# Finding the thickness of a hydrogen-capped film with (11-20) faces at which SiGe3 (R3m) reaches a chosen electron affinity

Using GPAW 26.7.0 with HSE06@PBE, several runs were made to find the thickness of a hydrogen-capped film with (11-20) faces at which SiGe3 (R3m) has an electron affinity of 3.331 eV, allowing a difference of 0.020 eV. For the relaxation of the crystal structures, PBE was used, a different method from the one behind these values. Only a fixed set of settings is available for the runs, namely 6, 8, 10 and 12 Å.

A first run is made at 8 Å, and it gives 3.119 eV. This is too low, and one run alone does not show which way to go, so a second run is made at 12 Å. It gives 3.340 eV. This result is close enough to the target of 3.331 eV, and the search stops after two runs.